**Setting the density of Ti2FeS4 (spinel) by adjusting the pressure**

We want the pressure at which Ti2FeS4 (spinel) has a density of 3.99 g/cm³, give or take 0.01 g/cm³, and find it with PBEsol in Quantum ESPRESSO 7.5. Only the settings 0, 2, 4 and 6 GPa are available for runs.

A first calculation at 0 GPa yields 3.88 g/cm³.

So far the result is too low, and we know that pressure raises the density. That points to 2 GPa as the next setting. It gives 3.95 g/cm³.

A straight line through the last two runs reaches the target at about 3.1 GPa. The nearest available setting is 4 GPa, which gives 4.02 g/cm³.

No setting meets the tolerance. The target of 3.99 g/cm³ lies between the results for 2 GPa and 4 GPa, which are neighbours among the available settings, but neither is close enough. The nearer of the two is 4 GPa, at 4.02 g/cm³. A straight line between the two results reaches the target at about 3.1 GPa.

The runs mentioned on this page are tabulated below in the sequence they were done.

```
pressure (GPa),density (g/cm³)
0,3.88
2,3.95
4,4.02
```